Using SCAN in VASP 6.6.1, we search for the biaxial strain in the (001) plane at which the minimum direct gap of LuYSi2O7 (C2) equals 5.25 eV within 0.02 eV. The structures used here had been relaxed with PBE. Runs are possible only at -1.6, -0.8, 0, +0.8 and +1.6 %.

We start at 0 % and obtain 5.18 eV. The value is too low. With one run the direction is unknown, so we try +1.6 %, which gives 5.01 eV.

A straight line through the last two results meets the target at about -0.66 %, so we run at the nearest available setting, -0.8 %, and get 5.26 eV. This meets the target: -0.8 %, with 5.26 eV, after three runs.